Search among 12 crystals that contain molybdenum for one with a maximum zone-centre phonon frequency without LO shift of 416 cm⁻¹, with a tolerance of 10 cm⁻¹. The maximum zone-centre phonon frequency without LO shift of each candidate is calculated in turn, with MACE-MPA-0 in MACE.

The mean atomic mass of each candidate is already known and is listed below.

| candidate | structure | mean atomic mass (u) |
|---|---|---|
| Ni2Pt2MoSi4 | P3m1 | 80 |
| NbMo | P2/m | 94 |
| KLaMoO4 | I4mm | 48 |
| TiAl4Mo | P2/c | 42 |
| Nb3W2Mo | P3m1 | 124 |
| Zr2WMoSi8 | C222 | 57 |
| ZrRuMo4N6 | P3m1 | 55 |
| TaMoSi2Ge2 | Amm2 | 80 |
| MnMoS3 | P2_1/m | 49 |
| Pt2Mo | I4/mmm | 162 |
| CoCuMo2 | P3m1 | 79 |
| MoP | I4_1md | 63 |

Previous data on crystals that contain molybdenum link a higher mean atomic mass to a lower maximum zone-centre phonon frequency without LO shift in most cases, and that steers which candidate comes next.

1. Starting with Pt2Mo, the result is 152 cm⁻¹.
2. Since this falls short, a candidate with a lower mean atomic mass is chosen: NbMo (94 u), which returns 237 cm⁻¹.
3. The result lies below the target, so the search moves to a lower mean atomic mass. KLaMoO4, at 48 u, gives 546 cm⁻¹.
4. The two most recent results, joined by a straight line, point to a mean atomic mass of roughly 67 u. MoP, with 63 u, is the nearest remaining candidate, and its calculation gave 309 cm⁻¹.
5. Below target, so the next pick is MnMoS3, whose mean atomic mass, 49 u, is lower. Result: 420 cm⁻¹.

Found it. This crystal meets the tolerance after five runs.